Which of 11 crystals of three elements has a band gap of 0.64 eV, within 0.10 eV? We calculate the band gap with PBE+D3(BJ) in CP2K, one candidate at a time. The table below lists the mean atomic mass of each candidate, which is already known.

| candidate | structure | mean atomic mass (u) |
|---|---|---|
| SnSiO4 | F222 | 35.1 |
| SrSnS3 | Pnma | 60.5 |
| CsAs4F13 | I-4 | 37.8 |
| In4Sb3As | P3m1 | 112.4 |
| In2CdSe4 | I-42m | 94.0 |
| AlIn2As3 | P3m1 | 80.2 |
| Sr4BiSb | Fmm2 | 113.5 |
| Rb3Na2Br5 | I4/mmm | 70.2 |
| Zn3HgSe4 | Pm | 89.1 |
| Ca2BrN | R-3m | 43.5 |
| In2BAs3 | P3m1 | 77.5 |

To choose the next candidate, we use a trend seen in earlier results for crystals of three elements: those with a higher mean atomic mass mostly have a smaller band gap.

The first candidate is SnSiO4, and its band gap comes out as 2.58 eV.

We need a lower result, which points to a higher mean atomic mass. SrSnS3, with 60.5 u, gives 0.64 eV.

That is close enough: SrSnS3 gives 0.64 eV. The search is finished after two runs.